We have 11 arsenic-doped crystals that contain sulfur and want the one whose substitution energy is 2.36 eV, give or take 0.06 eV. Using PBEsol in the unnamed plane-wave code, we compute the substitution energy candidate by candidate. From earlier calculations we already know the change in volume per atom of each candidate:

```
candidate     crystal structure                      defect  change in volume (%)
Pb5Te2Se2S                  R3m  As-doped, cell of 30 atoms                −1.847
IrS2                       Pnma  As-doped, cell of 48 atoms                 0.142
ZnGa2S4                   P-42m  As-doped, cell of 28 atoms                 1.321
Sn2Pb5Se3S4                  C2  As-doped, cell of 28 atoms                 0.004
CdS                    wurtzite  As-doped, cell of 48 atoms                 0.468
Mg2ZnCd2S5                 Imm2  As-doped, cell of 30 atoms                 1.004
CdAg2SnSe2S2               Fmm2  As-doped, cell of 32 atoms                 0.456
Ga2Ag2Te3S                   C2  As-doped, cell of 32 atoms                −1.565
ZnAg2SiS4                    Pc  As-doped, cell of 32 atoms                 0.776
Cd4SeS3                    R-3m  As-doped, cell of 32 atoms                 0.694
Cd5HgS6                    P3m1  As-doped, cell of 36 atoms                 0.635
```

Earlier results give a guide for arsenic-doped crystals that contain sulfur: when the change in volume per atom is larger, the substitution energy is mostly higher as well.

1. We begin with As-doped Mg2ZnCd2S5, which gives 3.03 eV.
2. Since the result is above the target, we pick As-doped Sn2Pb5Se3S4, with a smaller change in volume per atom of 0.004 %. Result: 1.22 eV.
3. A linear estimate from the last two results points to a change in volume per atom of roughly 0.634 %. The closest remaining candidate is As-doped Cd5HgS6, at 0.635 %, which gives 2.38 eV.

This is the crystal we were looking for, found after three runs.